**Among crystals that contain gallium, a crystal with the wanted effective electron mass**

Among 10 crystals that contain gallium, the aim is to find a crystal with an effective electron mass of 0.204 mₑ, within 0.008 mₑ. The calculations use r2SCAN+D3(BJ) in GPAW 26.7.0 and treat one candidate at a time.

The table below collects the minimum direct gap of the candidates, as found in earlier calculations.

```
candidate,structure,minimum direct gap (eV)
GaP,zinc blende,2.40
GaInSeS,R3m,1.32
Ga2TeS2,I4_1md,2.59
AlGaSbP,Pmm2,0.78
GaTlS2,P3m1,0.80
AlGa2As3,I-4m2,1.47
Al2GaAs2P,I-4m2,1.86
GaInS2,P-3m1,1.51
GaInS3,Cmc2_1,2.41
GaTe,C2/m,1.34
```

Since earlier results for crystals that contain gallium show a larger minimum direct gap mostly going with a larger effective electron mass, the minimum direct gap is used to guide the choice.

The search starts with Ga2TeS2, which gives an effective electron mass of 0.402 mₑ. The result is too high. Turning to a smaller minimum direct gap, the next candidate is GaInSeS (1.32 eV), which gives 0.156 mₑ. According to a straight line through the last two results, a minimum direct gap of about 1.57 eV should meet the target. The closest of the remaining crystals is GaInS2, with 1.51 eV, which gives 0.202 mₑ. This is the crystal sought, since its result meets the target of 0.204 mₑ.